The volume per atom of Nb4CN3 (Pm) is to be brought to 11.944 Å³, within 0.006 Å³, by choosing the biaxial strain in the (100) plane. PBE calculations in VASP 6.6.1 are used. The possible settings are -1.5, -1, -0.5 and 0 %. Values between them were not calculated.

The first run, at 0 %, gives 12.018 Å³. So far the value was too high. The search moved to -1 % because stretching a crystal usually gives it more volume. This run gave 11.946 Å³. This is within the tolerance, and the search ended.